At which biaxial strain in the (001) plane does the Fermi velocity of TiMo (Cmmm) reach 4.566 ×10⁵ m/s, within 0.010 ×10⁵ m/s? We answer this with AM05 calculations in SIESTA. Runs can be performed at -1, -0.5, 0, +0.5 and +1 %, but not at any intermediate setting.

At −1 %, the first result is 4.353 ×10⁵ m/s. Starting from an extreme setting, the first result came out too low. This leaves the settings on one side only, and the next run, with 0 %, yields 4.497 ×10⁵ m/s.

The last two runs suggest, on a straight line, a setting of about +0.48 %. We use +0.5 % and get 4.560 ×10⁵ m/s. This matches the target of 4.566 ×10⁵ m/s within the tolerance, so the search ends.

The table below lists all runs described above, in the order in which they were made.

```
strain (%)  mean Fermi velocity (×10⁵ m/s)
−1                                   4.353
0                                    4.497
0.5                                  4.560
```